## Finding the biaxial strain in the (0001) plane that gives ZrHfTiN3 (P3m1) a target volume per atom

We want to find the biaxial strain in the (0001) plane at which ZrHfTiN3 (P3m1) has a volume per atom of 10.87 Å³, to within 0.04 Å³, using PET-MAD-S 1.6 in UPET. Runs are only possible at the following settings: -3, -1.5, 0, +1.5 and +3 %.

A first run at 0 % comes out at 11.14 Å³. Our current value is too high. Physics points the way here: stretching a crystal usually gives it more volume. Following that, we moved to -3 % and obtained 10.76 Å³. A straight line through the last two runs reaches the target at about -2.1 %. The nearest available setting is -1.5 %, and it gives 10.95 Å³. No available setting gives a result within the tolerance. The target, 10.87 Å³, falls between what -3 % and -1.5 % produce, and these two are neighbours in the range. Of them, -1.5 % comes closest at 10.95 Å³. Interpolating linearly between the two results puts the target at roughly -2.1 %.